To find which of 11 chlorine-doped crystals reaches a change in volume per atom of 2.645 % (within 0.100 %), I calculated candidates one after the other using r2SCAN in the unnamed code.

For each candidate, the distance to the site's neighbours is known from previous calculations:

| candidate | crystal structure | defect | mean distance to neighbours (Å) |
|---|---|---|---|
| MgZn5O6 | P3m1 | Cl-doped, cell of 36 atoms | 2.4297 |
| PbO2 | Pa-3 | Cl-doped, cell of 24 atoms | 2.6076 |
| HgS | zinc blende | Cl-doped, cell of 32 atoms | 2.9040 |
| LaMo6S8 | R-3 | Cl-doped, cell of 30 atoms | 2.5979 |
| ZnGa2S4 | I-4 | Cl-doped, cell of 35 atoms | 2.5435 |
| Zr2CN | P4/mmm | Cl-doped, cell of 32 atoms | 2.5423 |
| CsBe2BO3F2 | R32 | Cl-doped, cell of 36 atoms | 1.7927 |
| Ba3TiTa2O9 | P-3m1 | Cl-doped, cell of 45 atoms | 2.4078 |
| GaAs | wurtzite | Cl-doped, cell of 48 atoms | 2.7072 |
| ZnCu2GeS4 | Pmn2_1 | Cl-doped, cell of 32 atoms | 2.5331 |
| RbLuSO | R3m | Cl-doped, cell of 28 atoms | 2.7605 |

To choose, I relied on what earlier results show for chlorine-doped crystals: where the distance to the site's neighbours is larger, the change in volume per atom is mostly smaller. The first candidate was Cl-doped RbLuSO, and its change in volume per atom came out as -0.266 %. Too low, so I picked Cl-doped Ba3TiTa2O9, whose distance to the site's neighbours of 2.4078 Å is smaller. Its result was 2.744 %. That puts it within the tolerance, so I stopped the search with this crystal.